## Finding the biaxial strain in the (001) plane that gives NaIn (Fd-3m) a chosen density

The task is to find the biaxial strain in the (001) plane at which NaIn (Fd-3m) has a density of 4.476 g/cm³. A result within 0.006 g/cm³ counts. We use PBE in GPAW. We can only run the calculation at a fixed set of settings. These are -1.2, 0, +1.2 and +2.4 %.

Our starting point is 0 %. There the value is 4.458 g/cm³.

We are too low at the moment. Recall that stretching a crystal usually lowers its density. This points us to −1.2 %, which gives 4.490 g/cm³. Neither −1.2 % nor 0 % works. They are neighbouring settings, and the target of 4.476 g/cm³ lies between their results, but outside the tolerance of each. The best we can offer is −1.2 %, with 4.490 g/cm³. A straight line between the two points crosses the target at about −0.7 %.